Matching a wanted formation energy among crystals of three elements

The task is to find, among 12 crystals of three elements, one with a formation energy of -0.959 eV/atom within 0.060 eV/atom. The formation energy is calculated with PBE in VASP, candidate by candidate. The candidates and their known mean atomic masses are listed below.

| candidate | structure | mean atomic mass (u) |
|---|---|---|
| Sr2BiH | P4/mmm | 96.3 |
| ZnPbS2 | R3m | 84.2 |
| LaFe9P5 | P6_3/mmc | 53.1 |
| GaCd3C | Pm-3m | 83.8 |
| Mg2Ga2O5 | P2_1/m | 29.8 |
| TiAlN2 | P-4m2 | 25.7 |
| TiWTe8 | P422 | 125.3 |
| CuSO4 | F-43m | 26.6 |
| V6GaPb | Pm-3 | 72.8 |
| VNiF | R3m | 42.9 |
| NbAgRu2 | Heusler | 100.7 |
| CoNi3Si8 | R-3m | 38.3 |

The choice is guided by earlier results for crystals of three elements: there, a higher mean atomic mass mostly means a higher formation energy.

The first candidate is Sr2BiH, with a formation energy of -0.709 eV/atom. Above target. The next candidate, ZnPbS2, has a lower mean atomic mass of 84.2 u and gives -0.514 eV/atom. ZnPbS2 goes against the expected trend and lands further from the target, so more than mean atomic mass matters here. The search continues. Since the value is too high, we pick V6GaPb, whose mean atomic mass is lower at 72.8 u. The result is 0.058 eV/atom. The result for V6GaPb runs against the rule of thumb, showing that mean atomic mass is not the only factor. We continue. Since the value is too high, we pick CuSO4, whose mean atomic mass is lower at 26.6 u. The result is -0.941 eV/atom. This is the crystal that was looked for, and the search ends.